# Which pressure yields the wanted volume per atom in AgHF2 (R-3m)

Which pressure gives AgHF2 (R-3m) a volume per atom of 10.4 Å³? A deviation of up to 0.2 Å³ is accepted. The volume per atom is calculated with PBEsol in Quantum ESPRESSO 7.5. The available settings are 0, 4, 8 and 12 GPa. No others can be computed.

The first run, at 0 GPa, gives 13.9 Å³.

So far the result is too high. We know that pressure lowers the volume per atom. That points to 8 GPa, which gives 10.3 Å³.

This meets the target, 10.4 Å³, within the tolerance. The search took two runs.